Searching among crystals that contain gadolinium for a given maximum atomic spin moment

Among 13 crystals that contain gadolinium, we look for one whose maximum atomic spin moment comes to 6.785 μB, allowing 0.009 μB. The maximum atomic spin moment is obtained with PBE in the unnamed plane-wave code, candidate by candidate. Each candidate has a volume per atom known from earlier calculations. These values appear in the following table.

```
candidate	volume per atom (Å³)
LaGdPt2Bi2 (P-4m2)	27.197
KGdRu2S6 (P4/mmm)	20.358
GdSc4In3O12 (P3m1)	12.269
Gd2O3 (Ia-3)	15.981
GdV2BiO8 (I-4m2)	14.419
GdYP2 (R-3m)	23.169
GdErV2O8 (I-4m2)	13.777
GdSc2InO6 (P-3m1)	12.429
Gd4LuSc3O12 (P-1)	13.086
GdPd2P2 (I4/mmm)	16.887
GdGeSn (I-4m2)	25.970
EuGdO2 (R3m)	19.962
GdCuAs2 (P4/nmm)	19.255
```

Earlier results for crystals that contain gadolinium show that those with a larger volume per atom mostly have a larger maximum atomic spin moment. This trend guides the choice of candidates.

We begin with GdPd2P2, which gives 6.898 μB. The result lies above the target. The next candidate therefore has a smaller volume per atom, namely GdSc2InO6 at 12.429 Å³, and gives 6.724 μB. A linear estimate from the two latest results places the target near a volume per atom of 13.992 Å³. Among the remaining candidates, GdErV2O8 (13.777 Å³) is closest, and its result is 6.822 μB. A straight line through the last two results puts the target at a volume per atom of about 13.268 Å³. Of the crystals left, Gd4LuSc3O12 comes nearest, at 13.086 Å³, and gives 6.788 μB. The crystal sought is therefore this one, found within the tolerance of the target after four runs.